At what strain along [001] under uniaxial stress does the band gap of InTlBrCl (P4mm) reach 3.03 eV, within 0.01 eV? Calculations with PBE0 in the unnamed plane-wave code answer this. All calculations start from structures that had been relaxed with PBE. No setting other than -1, 0, +1 and +2 % is open for a run.

The first run, at +2 %, gives 3.16 eV.

The search began at the end of the range. That first value was too high. So the remaining settings all lie on one side. Next comes +1 %, which gives 3.10 eV.

A straight line through the last two runs reaches the target at about -0.2 %. The nearest available setting is 0 %. It gives 3.03 eV.

This lies close enough to the target of 3.03 eV. The search stops after three runs.